This part looks for the pressure that gives AlAs (zinc blende) a minimum direct gap of 2.150 eV, within 0.010 eV. All runs use WC in Elk. For the structures, we relied on a prior relaxation with PBEsol. We can only run the calculation at 0, 1, 2 and 3 GPa.

We start at 0 GPa, which gives 1.853 eV. A first run at the outermost setting gave a value that was too low. The only way to go from there is toward the other end, so we tried 2 GPa next and got 2.056 eV. The linear estimate from the last two runs is about 2.9 GPa. The nearest setting we can use is 3 GPa, and it gives 2.151 eV. That falls within the tolerance, which finishes the search after three runs.

To keep things easy to follow, all runs are collected below in the order they were done.

```
pressure (GPa)  minimum direct gap (eV)
0                                 1.853
2                                 2.056
3                                 2.151
```